Candidates: 13 crystals of space group C2/m. Wanted: a maximum zone-centre phonon frequency without LO shift of 326.1 cm⁻¹, allowing 20.0 cm⁻¹. Each is calculated in turn with PET-OMat-S in UPET. The table gives the mean atomic mass of every candidate, already known before the search.

```
candidate	mean atomic mass (u)
CaHfNi4Si4	56.57
CaZrNi4Ge4	65.66
Mn2Al6Cu3Re	54.05
Li4NiPdAs4	49.26
Ta2W2Mo3	145.35
CoNi2Cu	59.97
Ga2Pt3Sb2	138.32
Sc3Ga2N5	34.43
Pb4Te2SeS	149.38
YScAlN3	33.81
NaFeS2O8	22.58
CsYCd8	112.11
Co6Ru	64.95
```

Within crystals of space group C2/m, earlier results suggest that a higher mean atomic mass mostly means a lower maximum zone-centre phonon frequency without LO shift. Candidates picked with that in mind.

Began with Sc3Ga2N5 and got 602.5 cm⁻¹. Too high, so next a crystal with a higher mean atomic mass: CaZrNi4Ge4 (mean atomic mass 65.66 u), which gives 283.1 cm⁻¹. From a linear estimate the target should lie at a mean atomic mass of about 61.46 u. The nearest candidate still untried is CoNi2Cu, at 59.97 u, which gives 289.6 cm⁻¹. That is below the target. Moved to a lower mean atomic mass with Mn2Al6Cu3Re, at 54.05 u. Result: 335.5 cm⁻¹. This is the crystal sought (target 326.1 cm⁻¹). Search stopped after four runs.